The search concerned Ti3WTe3Se5 (P3m1): at which share of Te replaced by S would its density be 5.7 g/cm³, within 0.1 g/cm³? It was carried out with rVV10 in the unnamed plane-wave code. No settings other than 0, 33.3, 66.7 and 100 % could be used for the runs.

The value obtained in the first run, at 0 %, was 6.3 g/cm³.

The first run used the extreme setting at one end of the available range, and its value was already too high. Only settings on one side of it could therefore bring the value down, and the next run used 33.3 %, which gave 6.0 g/cm³.

A straight line through the two most recent runs met the target at roughly 67 %. Since 66.7 % was the nearest available setting, it was taken next. It gave 5.7 g/cm³.

Since the value was within the tolerance, the search concluded, having required three runs in all.